Among 9 crystals that contain gallium, a crystal with a formation energy of -0.3738 eV/atom, within 0.0900 eV/atom, is sought. Calculations with MACE-MPA-0 in MACE are carried out for one candidate after another. Values of the volume per atom from earlier calculations are given below for all candidates.

| candidate | structure | volume per atom (Å³) |
|---|---|---|
| SrZrGa4Pd4 | P4mm | 18.830 |
| AlGaFe2Co4 | P4/nmm | 11.750 |
| Zn2Al3GaO8 | R-3m | 10.034 |
| AlGaAsP | Pm | 22.105 |
| Al2Ga2Fe7 | P-6m2 | 12.964 |
| AlGaAsP | Pmc2_1 | 22.212 |
| TaGaO4 | I4_1/amd | 11.330 |
| Zn2GaCuTe4 | I-42m | 29.161 |
| YSc4GaN6 | P2/m | 11.829 |

A trend known from earlier results for crystals that contain gallium was used: a larger volume per atom mostly goes with a higher formation energy.

First, YSc4GaN6 is calculated, giving a formation energy of -1.5375 eV/atom.

Since the value is too low, a candidate with a larger volume per atom is chosen. AlGaAsP (Pm) (22.105 Å³) gives -0.4742 eV/atom.

The straight line through the two latest results indicates a volume per atom of about 23.075 Å³. Among those left, AlGaAsP (Pmc2_1), at 22.212 Å³, is nearest. It yields -0.4682 eV/atom.

The last value lies below the target. Moving to a larger volume per atom, Zn2GaCuTe4 (29.161 Å³) is calculated, and -0.4018 eV/atom is obtained.

The target -0.3738 eV/atom is thereby met, so this crystal was taken as the one looked for.